Finding the biaxial strain in the (111) plane that gives ErSb (rock salt) the wanted volume per atom

At which biaxial strain in the (111) plane does the volume per atom of ErSb (rock salt) reach 30.819 Å³, within 0.040 Å³? We answer this with PBE calculations in VASP 6.6.1. Only -2, -1, 0, +1 and +2 % are available as settings for the runs.

The first run, at 0 %, gives 30.435 Å³. So far the result is too low. We know that stretching a crystal usually gives it more volume, so the next run uses +1 % and gives 30.607 Å³. A straight line through the last two points meets the target at roughly +2.2 %. At +2 %, the nearest setting, we get 30.792 Å³. This meets the target of 30.819 Å³ within the tolerance, which ends the search after three runs.

The table below lists every run described above, in the order we made them.

| strain (%) | volume per atom (Å³) |
|---|---|
| 0 | 30.435 |
| 1 | 30.607 |
| 2 | 30.792 |